I want the biaxial strain in the (10-10) plane that brings the mean nearest-neighbour distance of SiC (P3m1) to 1.8680 Å, within 0.0020 Å, and I find it through PET-OMAD-S calculations in UPET 0.3.1. Only the following settings can be used for a run: -3, -1.5, 0, +1.5 and +3 %.

I start at 0 %, which gives 1.8859 Å.

The value so far is too high. Since stretching a crystal usually moves its atoms apart, I moved to -1.5 %, which gave 1.8684 Å.

The search is complete after two runs, as the result falls within the tolerance.